The aim is to locate the biaxial strain in the (0001) plane for which the in-plane stress of Al4Te2SeS (P3m1) comes to 1.5 GPa within 0.2 GPa, using CHGNet 0.3.0+D3(BJ) in the chgnet package. The calculations can only be done at -3, -1.5, +1.5 and +3 %, not at values in between.

At −3 %, the first result is −2.0 GPa.
At this point the result is too low. We know that more stretching needs more tensile stress, so the search moves to −1.5 %, and that run gives −0.9 GPa.
A straight line through the last two runs reaches the target at about +1.8 %. The nearest available setting is +1.5 %, which gives 0.9 GPa.
Drawing a straight line through the two most recent points puts the target near +2.5 %, so the next run is at +3 %, the closest setting available, and it yields 1.6 GPa.
The result is within the tolerance, which ends the search after four runs.